**Search over biaxial strain in the (001) plane for a target Fermi velocity in Pt3W (I4/mmm)**

This report covers a search for the biaxial strain in the (001) plane that gives Pt3W (I4/mmm) a Fermi velocity of 4.230 ×10⁵ m/s within 0.050 ×10⁵ m/s, based on PBE calculations in the unnamed code. No settings other than -2.25, -1.5, -0.75 and 0 % can be run.

Run 1 at 0 %: 4.115 ×10⁵ m/s. With −0.75 %, the next run gives 4.371 ×10⁵ m/s. This follows from the first run, which used the outermost setting and returned a value that was too low, so only one side of the range was left to search. The target of 4.230 ×10⁵ m/s lies between the results for −0.75 % and 0 %, which are neighbouring settings, but neither result falls within tolerance. The closest is 0 %, at 4.115 ×10⁵ m/s. Linear interpolation between the two reaches the target at about −0.34 %. The search ends without a matching setting.